Biaxial strain in the (0001) plane as a means of setting the strain normal to the plane of Zr4HfN5 (R-3m)

Calculations with PET-OMat-S in UPET 0.3.1 are used to locate the biaxial strain in the (0001) plane at which the strain normal to the plane of Zr4HfN5 (R-3m) reaches 0.867 % to within 0.200 %. Runs are limited to -2, -1, +1 and +2 %, and no intermediate settings are available.

The first run, at +2 %, gives -1.755 %.

So far the value is too low. It is known that a crystal that is stretched in a plane usually gets thinner across it. The search therefore moves to -1 %, which gives 0.931 %.

The deviation from the target is now within the tolerance. In all, two runs were made.

The interpolated setting for exactly 0.867 % is about -0.93 %.